**Biaxial strain in the (100) plane needed for a given mean nearest-neighbour distance of LaAgSb2 (P4/nmm)**

Which biaxial strain in the (100) plane gives LaAgSb2 (P4/nmm) a mean nearest-neighbour distance of 2.993 Å, within 0.002 Å? Runs with PBEsol in VASP 6.6.1 are used to find it. Runs are available only at -2.4, -1.2, 0, +1.2 and +2.4 %.

The search starts at -2.4 %. The result is 2.980 Å.

So far the result is too low. Because stretching a crystal usually moves its atoms apart, the search moved to -1.2 %. That run gave 2.992 Å. No further runs are needed. The tolerance is met.